We want to find the strain along [001] under uniaxial stress that brings the mean nearest-neighbour distance of GaPt3 (Cu3Au type) to 2.7451 Å, within 0.0020 Å. The mean nearest-neighbour distance is calculated with PBE, using GPAW. Only the settings 0, +1.5, +3 and +4.5 % can be used for the calculations.

We start at 0 %, which gives 2.7863 Å.

The starting setting sat at the edge of what is available, and the value it produced is too high. That leaves only settings on one side. Running +3 % next gives 2.7584 Å.

From the last two runs, a linear estimate places the target near +4.4 %. The run at +4.5 %, the nearest available setting, gives 2.7460 Å.

This meets the tolerance, and no further runs are needed.